On the share of Si replaced by Al needed for a given lattice parameter a in Ni3PtSi4 (R3)

To find the share of Si replaced by Al that brings the lattice parameter a of Ni3PtSi4 (R3) to 6.5417 Å within 0.0030 Å, runs with PBE in VASP are made at several settings. Runs could be performed at 0, 6.25, 12.5 and 25 % and at no other settings.

The first run, at 12.5 %, gives 6.5242 Å. This is too low, and one run does not show which way to go, so a second run is made at 6.25 %. It gives 6.5436 Å. Since this is within the tolerance of the target value, the search was complete after two runs.